## Search for the share of S replaced by Se that gives Sc4S3O3 (R32) a target formation energy

At which share of S replaced by Se does the formation energy of Sc4S3O3 (R32) come to −2.441 eV/atom, within 0.010 eV/atom? Calculations with PBE, run in SIESTA, are used to answer this. The available settings are limited to 0, 33.3, 66.7 and 100 %.

First, 0 % is tried, giving −2.682 eV/atom. An extreme setting was used first and produced a result below the target. Only one side of the range is left to search. 33.3 % gave −2.598 eV/atom. A straight line through the last two runs reaches the target at about 96 %. The nearest available setting, 100 %, gives −2.435 eV/atom. This is close enough to the target. The search was completed in three runs.